# Finding the biaxial strain in the (0001) plane that gives Ga6AsP2N3 (P3m1) the density we want

So, for Ga6AsP2N3 (P3m1): which biaxial strain in the (0001) plane brings its density to 4.94 g/cm³, to within 0.02 g/cm³? We'll work it out with PET-OMat-S, using UPET. Keep in mind that the choices are -2.4, -1.2, 0, +1.2 and +2.4 %. We can't do a run at any other setting.

We start at 0 % and get 5.02 g/cm³. So far the result is too high. The physics helps here: stretching a crystal usually lowers its density. Following that, we pick +2.4 %, which comes out at 4.84 g/cm³. The linear estimate from the last two runs puts the target at about +1.1 %. At +1.2 %, the nearest option, we get 4.93 g/cm³. That lands inside the tolerance around the target of 4.94 g/cm³, so we stop.